The aim is to identify, among 10 sheets that contain titanium, one with an energy above the bulk of 0.53 J/m² within 0.01 J/m². The candidates are calculated one after the other with MACE-MPA-0+D3(BJ) in MACE 0.3.16. From earlier calculations, the mean nearest-neighbour distance is known for each of the candidates. The table below gives these values.

| candidate | form | mean nearest-neighbour distance (Å) |
|---|---|---|
| ZrHf2TiBr4N4 | single layer | 2.283 |
| HfTiS4 | single layer | 2.457 |
| HfTiAs2Br2 | single layer | 2.610 |
| Zr2HfTiS8 | 2 layers | 2.438 |
| Hf2TiS6 | 2 layers | 2.474 |
| HfTiN2Cl2 | 2 layers | 2.182 |
| TiRhCl6 | single layer | 2.388 |
| ZrTiSn2S8 | single layer | 2.502 |
| TiS5 | 2 layers | 2.246 |
| Hf4TiSnS12 | 2 layers | 2.505 |

The choice is guided by a trend seen in earlier results for sheets that contain titanium: among them, a larger mean nearest-neighbour distance mostly goes with a higher energy above the bulk.

The first candidate is Zr2HfTiS8, for which an energy above the bulk of 0.36 J/m² is obtained. Since the value falls short of the target, a candidate with a larger mean nearest-neighbour distance is chosen, namely HfTiAs2Br2 (2.610 Å). The calculation yields 0.53 J/m². The target of 0.53 J/m² is met within the tolerance, and the search among the crystals ends here.